The volume per atom of Co2Pd (CdI2 type) depends on the biaxial strain in the (0001) plane. We look for the biaxial strain in the (0001) plane at which it equals 11.51 Å³, within 0.02 Å³. All runs use PBEsol in VASP 6.6.1. The allowed settings are -3, -2, -1 and 0 %, and no others.

Start with a run at −2 %. This gives 11.67 Å³.
Physics helps here: stretching a crystal usually gives it more volume. The current value is too high. So we move to −3 %. Its result is 11.51 Å³.
The value matches the target within the tolerance. The search is complete after two runs.